**Search over pressure for a chosen lattice parameter a of LaLuAl2O6 (P-3m1)**

I want the pressure at which LaLuAl2O6 (P-3m1) has a lattice parameter a of 3.41 Å, to within 0.01 Å. The runs are HSE06 calculations in VASP. My calculations are restricted to 0, 5, 10, 15 and 20 GPa, so the answer has to come from those runs.

The first setting I try is 0 GPa. Result: 3.55 Å. The last result is too high, and pressure usually shortens the lattice parameters. I therefore chose 10 GPa as the next setting. Result: 3.47 Å.

Closer, but not there yet. I go on to 20 GPa, which gives 3.41 Å. This is close enough to 3.41 Å, and the search ends.